We want the thickness of a film with (100) faces at which WO2 (rutile) has a density of states near the Fermi level of 0.30 states/eV per atom, to within 0.01 states/eV per atom. To find it we run PBE in VASP at several settings. Runs are possible only at 5, 7.5, 10 and 12.5 Å.

The first run, at 7.5 Å, gives 0.41 states/eV per atom.

We are above the target and do not yet know which way to move. So the next run is at 5 Å, which gives 0.55 states/eV per atom.

Going the other way this time, we run at 10 Å and obtain 0.35 states/eV per atom.

Going further in the same direction, we run at 12.5 Å and obtain 0.30 states/eV per atom.

This is close enough to the target of 0.30 states/eV per atom, and the search stops after four runs.